### Control of minimum direct gap in AlBN2 (P3m1) by thickness of a film with (11-20) faces

Calculations with PBE in VASP 6.6.1 are used to find the thickness of a film with (11-20) faces that brings the minimum direct gap of AlBN2 (P3m1) to 2.47 eV within 0.04 eV. Calculations are available only at the following settings: 4.3, 5.7, 7.2 and 8.6 Å.

At 4.3 Å, the initial run gives 1.96 eV. The first run used the setting at one end of the available range, and its result was too low. Only settings on one side therefore remain, and the next run uses 7.2 Å. It gives 2.45 eV. This satisfies the tolerance, and the search is concluded.